## Matching a wanted work function for Lu (hcp) by adjusting the thickness of a film with (0001) faces

Question: at which thickness of a film with (0001) faces does the work function of Lu (hcp) reach 3.257 eV, within 0.006 eV? We answer it with calculations using PBE in GPAW. The available settings are 5.5, 10.9, 16.4 and 21.9 Å. There are no runs at any other setting.

First run, at 21.9 Å: 3.369 eV. We started at one end of the settings and landed too high. So the search continues on the only side left, with 16.4 Å, giving 3.366 eV.

The last step helped but fell short, so 10.9 Å next. It gives 3.365 eV. Right direction, too short a step. So we go on to 5.5 Å, which gives 3.258 eV. This lies within the tolerance of the target, and the search is done.